For Co3Pd (R-3m), we search for the biaxial strain in the (0001) plane that gives a volume per atom of 11.777 Å³ within 0.020 Å³. The runs use PET-OMat-S in UPET. Calculations are available only at -2.25, -1.5, -0.75 and 0 %.

The first run, at 0 %, gives 12.172 Å³. The value so far is too high. Since stretching a crystal usually gives it more volume, the next run uses -1.5 %. It gives 11.906 Å³. A straight line through the last two points meets the target near -2.23 %. We take -2.25 %, the nearest setting, which gives 11.766 Å³. This value is close enough to 11.777 Å³. The search is complete after three runs.